The question is which strain along [100] under uniaxial stress brings the volume per atom of MnCo7 (Cmm2) to 11.092 Å³, within 0.008 Å³. It is answered by MACE-MPA-0 calculations carried out with MACE 0.3.16. Runs are available at 0, +1, +2 and +3 % and at no intermediate or further settings.

Starting at 0 %, the calculated value is 10.984 Å³.

The result so far is too low. Since stretching a crystal usually gives it more volume, the next run used +2 %, which gave 11.091 Å³.

This meets the target within the tolerance. The search stops here, with two runs made in total.